The question was at which pressure the lattice parameter a of Al10WMo (P312) reached 4.8111 Å, within 0.0090 Å. I answered it with calculations using PBE in Quantum ESPRESSO 7.5. The calculations could only be run at 0, 4, 8 and 16 GPa.

I started at 0 GPa, which gave 4.9104 Å. With the result too high, I used the fact that pressure usually shortens the lattice parameters to pick the side of the next step. 4 GPa gave 4.8582 Å. The last two runs, joined by a straight line, pointed to about 7.6 GPa. The closest setting I could use was 8 GPa, and it gave 4.8123 Å. Since that was close enough to 4.8111 Å, no further runs were needed.